## Which of the crystals that contain germanium has the wanted shear modulus

A shear modulus of 65.4 GPa, within 2.0 GPa, is sought among 11 crystals that contain germanium. The shear modulus of each candidate is obtained separately from a MACE-MPA-0 calculation in MACE.

Values of the volume per atom from earlier calculations are available for all candidates and are shown below.

```
candidate   structure  volume per atom (Å³)
Ge2SnN4         I-42d                  12.9
Al2Pd9Ge       P4/mmm                  15.1
Sc2Ge2Te5          Cm                  29.8
HfGe2SnO8        C222                  12.6
Pd6SiGeSn         P-6                  15.9
Si3Ge3Sn2          Pc                  25.1
CoPt5Si2Ge         Pm                  14.5
Si6Ge5Sn         P3m1                  22.7
RuGe2            Cmce                  16.7
CoNiSiGe       P2_1/m                  12.6
Mn4FeCoGe2      P-4m2                  11.9
```

Within crystals that contain germanium, previous results suggest that a larger volume per atom usually comes with a lower shear modulus, so the volume per atom serves as a guide.

The calculation for CoPt5Si2Ge, the first candidate, yields a shear modulus of 43.7 GPa. Since the result lies below the target, the next candidate should have a smaller volume per atom. The crystal Mn4FeCoGe2, with 11.9 Å³, gives 78.9 GPa. Following a straight line through the last two results, the target should lie at a volume per atom of about 12.9 Å³. The nearest candidate still available is Ge2SnN4, with 12.9 Å³, and it gives 65.9 GPa. The value is close enough to the target of 65.4 GPa, so the search ends with this crystal.